## Searching crystals that contain scandium for a given band gap

Among 13 crystals that contain scandium, the search looks for one with a band gap of 0.5 eV (within 0.1 eV). Each candidate is calculated separately with G0W0@PBE in VASP. Structural relaxation was done beforehand with r2SCAN, and the values here were calculated on those structures. The following table shows the mean atomic mass of all candidates, known in advance.

| candidate | structure | mean atomic mass (u) |
|---|---|---|
| YSc4InN6 | C2/m | 39 |
| ScAlBN3 | P3m1 | 21 |
| Sc2ZrPbO6 | R32 | 48 |
| YScIn2N4 | P4mm | 52 |
| ScAlO3 | I4/mcm | 24 |
| ScAlN2 | P3m1 | 25 |
| Sc3AlN4 | P-43m | 27 |
| ScIn3Bi2N6 | C2 | 74 |
| La2ScAlO6 | R-3 | 45 |
| YScIn2N4 | Cm | 52 |
| ScNbPb2O6 | P4/mmm | 65 |
| Li2ScSbS4 | C2/m | 39 |
| ScGaN2 | P3m1 | 36 |

Within crystals that contain scandium, previous results show an opposite trend between the two properties: as the mean atomic mass increases, the band gap mostly decreases. The next candidate is chosen with this in mind. ScGaN2 is calculated first, with a result of 3.0 eV. The last result is too high, so a crystal with a higher mean atomic mass is next: ScNbPb2O6, whose mean atomic mass is 65 u. It gives 2.3 eV. Too high, so the next choice is ScIn3Bi2N6, whose mean atomic mass is higher (74 u). The result is 0.5 eV. This crystal fits the search, and no further candidates are needed.